## Tuning the uniaxial stress of Cr4AlCuSe8 (F-43m) through the strain along [110] under uniaxial stress

To find the strain along [110] under uniaxial stress at which Cr4AlCuSe8 (F-43m) attains a uniaxial stress of 0.86 GPa, within 0.20 GPa, we performed a series of PET-OMat-S calculations with UPET. Since runs are possible only at -2, -1, +1 and +2 %, the answer is restricted to these values.

The search started from -2 %, which gives a value of -1.81 GPa. It is known that more stretching needs more tensile stress. As the current result was too low, this pointed to +1 % as the next setting, and the run there gave 0.86 GPa. The result is thus within the tolerance, and the search concluded after two runs in total.